Selecting from crystals that contain aluminium by elastic constant C33

Among 10 crystals that contain aluminium, we look for an elastic constant C33 of 416 GPa, within 8 GPa. The elastic constant C33 of each candidate is calculated in turn, with PBEsol in the unnamed code.

The table below lists the formation energy of each candidate, taken from earlier calculations.

| candidate | structure | formation energy (eV/atom) |
|---|---|---|
| Al2O3 | R-3c | -3.099 |
| Al6PN5 | P31m | -1.208 |
| AlGaSbP | P3m1 | -0.249 |
| AlCoCu | I4mm | -0.216 |
| BeAl2SiN4 | I-42m | -1.358 |
| TaAl3Ru2 | P4mm | -0.535 |
| Nb3AlRu2 | P4/mmm | -0.201 |
| Zr4Al2CN | P-3m1 | -0.960 |
| TiTa3Al2C2 | P3m1 | -0.651 |
| TiNbAl6 | P4/mmm | -0.418 |

We can use what is known about crystals that contain aluminium. In earlier results, those with a higher formation energy mostly had a lower elastic constant C33, and we choose the next candidate accordingly.

The search starts at AlCoCu, and the elastic constant C33 we obtain is 208 GPa.

We fell short, so next comes Al2O3, whose formation energy of -3.099 eV/atom is lower. Its result is 466 GPa.

The result is above the target, so the next candidate should have a higher formation energy. We take BeAl2SiN4, whose formation energy is -1.358 eV/atom, and get 337 GPa.

After three runs, the search ends without a match. The results so far, together with the rule that guided the search, place the wanted crystal at a formation energy between -3.099 eV/atom and -1.358 eV/atom, but none of the untried candidates falls in that range. The closest result was that of Al2O3, at 466 GPa.